## AlAs (zinc blende): setting the volume per atom by pressure

We want to know at what pressure the volume per atom of AlAs (zinc blende) comes to 22.52 Å³, give or take 0.03 Å³. To find out, we run PBEsol in GPAW 26.7.0. The settings we are able to run are 0, 0.5, 1, 1.5 and 2 GPa, and no others.

Starting at 0 GPa, we obtain 22.96 Å³.
The result so far is too high. Since pressure lowers the volume per atom, the next run uses 1 GPa, which gives 22.66 Å³.
Fitting a straight line to the last two points gives about 1.47 GPa. The closest setting we can use is 1.5 GPa, with a result of 22.51 Å³.
The result lies within the tolerance, which completes the search.

For reference, here are all of the runs in the order they were carried out.

```
pressure (GPa)	volume per atom (Å³)
0	22.96
1	22.66
1.5	22.51
```